Matching a wanted minimum direct gap with one of the crystals of space group R3m

Here the search runs over crystals, not settings: 12 crystals of space group R3m, each calculated in turn with LDA in CP2K, until one has a minimum direct gap of 2.197 eV within 0.100 eV. Earlier calculations give the volume per atom of each candidate:

| candidate | volume per atom (Å³) |
|---|---|
| Sc2O3 | 11.72 |
| Zn4PbTe4Se | 28.73 |
| Ti3GeO8 | 22.70 |
| ScSb3Te4Se2 | 28.77 |
| Cd4HgTe5 | 33.63 |
| Al7AsP6 | 20.32 |
| ScSbTe2Se | 27.40 |
| MgAlGaO4 | 10.18 |
| AlBBiAs | 21.18 |
| MgZnSeS | 22.15 |
| Cd5Se4S | 26.89 |
| InAs3Se3S3 | 20.93 |

For crystals of space group R3m, earlier results suggest that the minimum direct gap is mostly smaller when the volume per atom is larger. We let this guide the search. First comes Cd4HgTe5: 0.269 eV. That is too low, so the next crystal should have a smaller volume per atom: MgZnSeS, with 22.15 Å³. It gives 1.772 eV. A linear estimate from the last two results points to a volume per atom near 18.90 Å³. The closest remaining candidate is Al7AsP6, at 20.32 Å³, which gives 2.195 eV. This crystal meets the target within the tolerance, and the search ends after three runs.